Among 11 crystals that contain zirconium, a crystal with a minimum direct gap of 2.1 eV within 0.1 eV is sought. The minimum direct gap is calculated for one candidate at a time, with HSE06@PBE in GPAW. Before these calculations, the structures were relaxed with r2SCAN+D3(BJ). The table below lists the known mean atomic mass of each candidate.

| candidate | structure | mean atomic mass (u) |
|---|---|---|
| ZrF4 | Ccce | 33.44 |
| Zr3Se2S4 | P-1 | 62.21 |
| ZrHf2Te2S4 | C2/m | 92.40 |
| ZrHfSn2S8 | Pm | 63.63 |
| ZrHf2Se5S | Cm | 97.24 |
| ZrSnSe3S | P3m1 | 79.82 |
| ZrSn2S6 | P-3m1 | 57.89 |
| ZrSeS | P6_3mc | 67.42 |
| ZrSnSeS3 | P3m1 | 64.18 |
| Zr4Se7S | Pm | 79.15 |
| ZrS2 | CdI2 type | 51.78 |

For crystals that contain zirconium, earlier results indicate that the minimum direct gap is mostly smaller where the mean atomic mass is higher. Candidates are chosen accordingly. A value of 2.3 eV is calculated for the first candidate, ZrHfSn2S8. A higher mean atomic mass is sought because the last value is too high. The candidate ZrSnSeS3 (64.18 u) is taken and gives 2.1 eV. The crystal sought is thereby found, and no further candidates are examined.